**Among point defects in crystals that contain silver, a crystal with the wanted defect formation energy**

This section searches 10 point defects in crystals that contain silver for one whose defect formation energy is 0.313 eV, within 0.030 eV. Each candidate is calculated in turn with PBEsol in VASP. The following table lists the maximum shift of a host atom of each candidate, taken from earlier calculations.

\begin{tabular}{lrrr}
\hline
candidate & crystal structure & defect & max. shift of a host atom (Å) \\
\hline
AgSbS2 & C2/c & Ag-on-S antisite (next to 2 Ag and 1 Sb), cell of 32 atoms & 0.76 \\
LiYAgP2 & Pmmm & N interstitial, cell of 31 atoms & 0.52 \\
CdAg & CsCl type & Cd-on-Ag antisite, cell of 32 atoms & 0.05 \\
AlAgTeSe & I2\_12\_12\_1 & Ag vacancy, cell of 31 atoms & 0.29 \\
AlCu2Ag2 & I4mm & Ag vacancy (next to 8 Ag and 5 Cu), cell of 24 atoms & 0.23 \\
InAgS2 & I-42d & Ag vacancy, cell of 31 atoms & 0.16 \\
Ta2Cu3Ag & P3m1 & Cu-on-Ag antisite, cell of 24 atoms & 0.09 \\
Ag3Au5 & I4/mmm & Ag vacancy (next to 4 Ag and 8 Au), cell of 31 atoms & 0.08 \\
MgZnAg6 & P4/mmm & Ag vacancy (next to 8 Ag and 4 Zn), cell of 31 atoms & 0.07 \\
Na3Ag3I2O2 & P-4m2 & Ag vacancy (10-fold site), cell of 29 atoms & 0.14 \\
\hline
\end{tabular}

Since earlier results for point defects in crystals that contain silver show a larger maximum shift of a host atom mostly going with a higher defect formation energy, the maximum shift of a host atom is used to guide the choice.

The search starts with the Ag vacancy in MgZnAg6, which gives a defect formation energy of 0.784 eV.

With the value too high, a candidate with a smaller maximum shift of a host atom follows. The Cd-on-Ag antisite in CdAg, whose maximum shift of a host atom is 0.05 Å, gives 0.324 eV.

With this, the search has found the crystal it was looking for after two runs.